### Pressure needed to reach a target change in volume per atom in Li6Br3N (Fm-3m)

For Li6Br3N (Fm-3m), the question is which pressure gives a change in volume per atom of -25.60 %, within 0.80 %. Calculations with rSCAN, run in VASP 6.6.1, are used to answer it. Keep in mind that runs exist only for 4, 8, 12 and 16 GPa, so the answer must be one of these settings.

The search starts at 8 GPa, and the value there is -17.54 %. This is too high, and with only one run it is not yet clear which way to go. A second run is therefore made at 12 GPa, giving -22.38 %. The last two results, joined by a straight line, reach the target at about 14.7 GPa. Taking the nearest available setting, 16 GPa, gives -26.14 %. This is within the tolerance, so the search ends here.